### Debye temperature as a selection criterion for crystals of space group C2/m

From a set of 13 crystals of space group C2/m, a crystal with a Debye temperature of 427.90 K, allowing a deviation of 10.00 K, is to be found. Each candidate is calculated individually in MACE 0.3.16 at the MACE-MPA-0 level. The volume per atom of each candidate, known from earlier calculations, is listed below.

| candidate | volume per atom (Å³) |
|---|---|
| Ca2PtRhO6 | 11.664 |
| Fe2Ni3 | 11.342 |
| Li2ScAsS4 | 18.134 |
| Zr2Ti2NbN5 | 10.966 |
| HfTa3C4 | 11.434 |
| CrW3Mo2N6 | 9.761 |
| Hf2SiGeO8 | 10.672 |
| LuAlSe3 | 24.208 |
| ScInCu2O4 | 13.753 |
| FeCoW4B4 | 10.411 |
| CoNi3 | 10.955 |
| LaY5Ta2O14 | 13.768 |
| Al4SiO8 | 9.802 |

Among crystals of space group C2/m, earlier results show that the Debye temperature is mostly lower where the volume per atom is larger. The candidates are chosen with this in mind.

The first candidate is LuAlSe3, for which a Debye temperature of 172.41 K is obtained.

This result is below the target, so a crystal with a smaller volume per atom is taken next: Li2ScAsS4, whose volume per atom is 18.134 Å³. It gives 432.05 K.

With this result inside the tolerance, the crystal is identified as the one sought, after two runs.